# Adjusting the biaxial strain in the (110) plane until BaSrTi2O6 (P4/mmm) has the wanted volume per atom

For BaSrTi2O6 (P4/mmm), I look for the biaxial strain in the (110) plane at which the volume per atom comes to 12.146 Å³, within 0.030 Å³, using PET-MAD-S 1.6 in UPET 0.3.1. The available runs cover -3, -2, -1 and 0 %, with nothing in between.

The first run, at 0 %, gives 12.334 Å³. The value so far is too high. Since stretching a crystal usually gives it more volume, I move to -2 %, which gives 11.984 Å³. The linear estimate from the last two runs puts the target at about -1.1 %. At -1 %, the closest setting I can use, the value is 12.157 Å³. That result is close enough to 12.146 Å³, and the search ends after three runs.